Locating a required formation energy among crystals of space group Cmmm

With LDA in GPAW, 10 crystals of space group Cmmm are calculated one at a time until a formation energy within 0.0800 eV/atom of -0.4818 eV/atom is found.

The candidates and their mean nearest-neighbour distance, as obtained in earlier calculations, are set out below.

| candidate | mean nearest-neighbour distance (Å) |
|---|---|
| VCoSe4 | 2.3313 |
| VCoO4 | 1.8439 |
| LiAg3 | 2.7896 |
| Na3Pb2 | 3.2474 |
| TiAl2 | 2.6861 |
| Sr2CaTi3O9 | 2.0759 |
| Al7Ir | 2.7133 |
| VCoS4 | 2.2034 |
| CoRu | 2.4872 |
| VCoTe4 | 2.5056 |

Within crystals of space group Cmmm, the mean nearest-neighbour distance and the formation energy have so far tended to rise together, those with a larger mean nearest-neighbour distance mostly having a higher formation energy. This informs the selection.

1. Na3Pb2 is calculated first, giving a formation energy of -0.1539 eV/atom.
2. Above target. Next: LiAg3, smaller mean nearest-neighbour distance (2.7896 Å). Result: -0.1251 eV/atom.
3. For LiAg3 the value moved in the wrong direction. The mean nearest-neighbour distance is thus not the only factor, and further candidates are calculated. Since the value lies above the target, TiAl2 is chosen for its smaller mean nearest-neighbour distance of 2.6861 Å. Its result is -0.4516 eV/atom.

The crystal sought has thus been found, and the search is complete.